Among 16 crystals that contain tellurium, one is sought whose minimum direct gap lies within 0.06 eV of 0.33 eV. Each candidate is calculated in turn with PW91 in FLEUR. Geometries were taken from a prior relaxation with PBEsol.

The candidates with their known mean atomic mass are as follows.

| candidate | structure | mean atomic mass (u) |
|---|---|---|
| Cd2TeSe | P-4m2 | 107.8 |
| Pb2TeSe | P3m1 | 155.2 |
| Zn2TeSe | P-4m2 | 84.3 |
| Ge4SnTe5 | R3m | 104.7 |
| ZnCdTeSe | P3m1 | 96.1 |
| Li2Zn3Te4 | P-43m | 80.0 |
| CaTe | NiAs type | 83.8 |
| SnPbTe2 | R-3m | 145.3 |
| BeTe | zinc blende | 68.3 |
| ZnTe | wurtzite | 96.5 |
| PbTe | rock salt | 167.4 |
| Ca4Te3Se | Pm-3m | 77.8 |
| MgCdTe2 | R3m | 98.0 |
| K2Te3 | Pnma | 92.2 |
| Ba3TeO2 | I4/mmm | 95.3 |
| Ca6TeCN2 | P4/mmm | 40.8 |

Within crystals that contain tellurium, the mean atomic mass and the minimum direct gap have so far tended to move in opposite directions, those with a higher mean atomic mass mostly having a smaller minimum direct gap. This informs the selection.

The first candidate is Ba3TeO2, and its minimum direct gap comes out at 1.50 eV.

Too high. Moving to a higher mean atomic mass, the search takes SnPbTe2, whose mean atomic mass is 145.3 u, and obtains 0.29 eV.

That identifies the crystal in question, and the search stops here.